Our goal is a band gap of 1.419 eV for Ag2SO4 (Fddd), within 0.010 eV, and the setting we can change is the thickness of a film with (010) faces. We find it by running PBEsol calculations in VASP. Before we look for an answer, keep in mind that calculations can only be run at a fixed set of settings, namely 5.7, 8.5, 11.3 and 14.2 Å.

The search starts at 14.2 Å, where the result is 1.179 eV. A value that is too low at an extreme setting narrows the search a good deal: only the settings on one side are left. Following this, we move on to 11.3 Å. The calculation gives 1.218 eV.

The last step went the right way but not far enough, so the next run is at 5.7 Å, further on. It gives 1.425 eV. We have reached 1.419 eV within the tolerance, and the search ends here.